WMo3N4 (P-3m1): setting the density by biaxial strain in the (0001) plane

Using SIESTA 5.4.2 with PBEsol, we look for the biaxial strain in the (0001) plane at which the density of WMo3N4 (P-3m1) comes to 11.37 g/cm³, to within 0.03 g/cm³. At settings other than -2, -1, 0, +1 and +2 %, no runs can be done.

A first calculation at 0 % returns 11.04 g/cm³. The value so far is too low. Since stretching a crystal usually lowers its density, the next run moves to −1 %, which gives 11.20 g/cm³. A straight line through the last two runs reaches the target at about −2.1 %. The nearest available setting, −2 %, gives 11.36 g/cm³. The target of 11.37 g/cm³ is met within the tolerance, and the search is complete after three runs.